Which pressure gives W3MoS8 (P-6m2) the wanted lattice parameter c

I looked for the pressure that brings the lattice parameter c of W3MoS8 (P-6m2) to 23.04 Å, within 0.05 Å, using GFN1-xTB in tblite and trying one setting after another. I should add that I can only run the calculations at 0, 2, 4 and 8 GPa and at nothing in between.

I started at 4 GPa and got 22.35 Å. Since the value was too low and pressure usually shortens the lattice parameters, the sensible next step was 0 GPa. It gave 23.03 Å. Since this lies within the tolerance, the search was complete after two runs.